At which biaxial strain in the (11-20) plane does the band gap of SiC (wurtzite) come to 2.135 eV, within a tolerance of 0.010 eV? Calculations with WC, carried out in SIESTA, are used to answer this. Runs were possible at 0, +0.8, +1.6 and +2.4 % only, and the discussion below is confined to these settings.

At 0 %, the initial calculation yields a value of 2.172 eV.

An extreme setting was chosen for the first run, and the result exceeds the target. Consequently the search is confined to one side of the range. The next run, at +1.6 %, returns 2.057 eV.

A linear estimate based on the last two runs places the target near +0.51 %. The closest setting that can be used is +0.8 %, and there the result is 2.112 eV.

The results for the adjacent settings 0 % and +0.8 % bracket the target of 2.135 eV, and no setting lies between them. Since neither result is within the tolerance, the search concludes without success. The best available setting is +0.8 %, which gives 2.112 eV, while linear interpolation places the target at about +0.49 %.